Using GPAW 26.7.0 with PBE, candidates among 9 crystals that contain niobium are calculated one by one until one has a formation energy of -0.506 eV/atom, within 0.010 eV/atom. Earlier calculations give the mean nearest-neighbour distance of each candidate:

```
candidate  structure  mean nearest-neighbour distance (Å)
Ti3NbN4       P4/mmm                                2.118
NbVMo           I4mm                                2.696
NbAl6Mo        P-6m2                                2.781
NbCo6W         P-6m2                                2.496
Nb3Mn3Al2        R3m                                2.612
NbW2Si5Ge         Cm                                2.646
NbCrSi         P-62m                                2.482
NbAl10W         P312                                2.774
TaNbSiC          R3m                                2.327
```

For crystals that contain niobium, earlier results link a larger mean nearest-neighbour distance with a higher formation energy in most cases. Candidates are picked with this in mind.

First candidate: NbAl10W, with a formation energy of -0.190 eV/atom. To bring the value down, Nb3Mn3Al2 is chosen (mean nearest-neighbour distance 2.612 Å, smaller). Result: -0.135 eV/atom. For Nb3Mn3Al2 the value went the wrong way. The mean nearest-neighbour distance alone does not decide the outcome. Since the value is too high, a crystal with a smaller mean nearest-neighbour distance is chosen next. This is NbCrSi, with 2.482 Å, and it gives -0.510 eV/atom. Done after three runs. NbCrSi gives -0.510 eV/atom, close enough to -0.506 eV/atom.